Which of these 11 crystals that contain sodium has a minimum direct gap of 5.91 eV, give or take 0.30 eV? One candidate at a time, G0W0@PBE calculations in VASP 6.6.1 answer that. Structures came from an earlier relaxation with PBE.

Already known for every crystal is the mean atomic mass, given in the table below.

| candidate | mean atomic mass (u) |
|---|---|
| NaLi3H4 (Pmmm) | 6 |
| NaBe2BO3F2 (R32) | 15 |
| NaAsF6 (R-3) | 26 |
| Na2CuBr2Cl (P3m1) | 51 |
| NaLiC2 (Imm2) | 13 |
| Na2TiF6 (P-3m1) | 23 |
| NaBiSeS (R3m) | 86 |
| NaLiTa2O6 (Cmmm) | 49 |
| NaLaZr2O6 (P4/mmm) | 44 |
| NaO (Immm) | 19 |
| NaCuCl2 (P4/mmm) | 39 |

To pick the next candidate, it helps that earlier results for crystals that contain sodium show the minimum direct gap mostly falling as the mean atomic mass rises: a higher mean atomic mass tends to mean a smaller minimum direct gap.

Starting with NaO, the result is 5.33 eV. That is too low, so a crystal with a lower mean atomic mass comes next: NaLiC2, whose mean atomic mass is 13 u. It gives 5.74 eV. Close enough: this is the crystal that was wanted.